Target: maximum zone-centre phonon frequency without LO shift of 87.2 cm⁻¹ ± 10.0 cm⁻¹ among 14 crystals of the CsCl type. Candidates are calculated one by one with PBEsol in Quantum ESPRESSO. The table lists the bulk modulus of each candidate, taken from earlier calculations.

| candidate | bulk modulus (GPa) |
|---|---|
| BaZn | 26.1 |
| RuSi | 277.4 |
| CoB | 350.4 |
| NiSi | 194.4 |
| TlHg | 37.8 |
| LiMg | 26.4 |
| BaCd | 24.3 |
| AlPd | 171.9 |
| BaHg | 28.8 |
| CaTl | 37.5 |
| TiZn | 129.6 |
| SrCd | 28.5 |
| MgRh | 128.6 |
| AlFe | 191.1 |

In earlier results for crystals of the CsCl type, bulk modulus and maximum zone-centre phonon frequency without LO shift mostly rise together: a higher bulk modulus goes with a higher maximum zone-centre phonon frequency without LO shift. The next candidate is chosen on that basis. The first candidate is LiMg. Its maximum zone-centre phonon frequency without LO shift comes out as 323.5 cm⁻¹. The result is too high. Moving to a lower bulk modulus, BaCd at 24.3 GPa gives 89.4 cm⁻¹. This crystal meets the target within the tolerance. The search stops here.